Search over shear strain between [110] and [001] for Ca3PCl3 (Pm-3m). Goal: minimum direct gap 1.875 eV ± 0.006 eV. Each run uses revTPSS in VASP. Runs are available only at 0, +1.2, +2.4 and +3.6 %.

Run 1 at +1.2 % yields 1.908 eV. The value is too high, and one run does not show the direction. A second run at 0 % gives 1.944 eV.

A straight line through the last two runs reaches the target at about +2.3 %. The nearest available setting, +2.4 %, gives 1.871 eV. This is within tolerance. The search ends.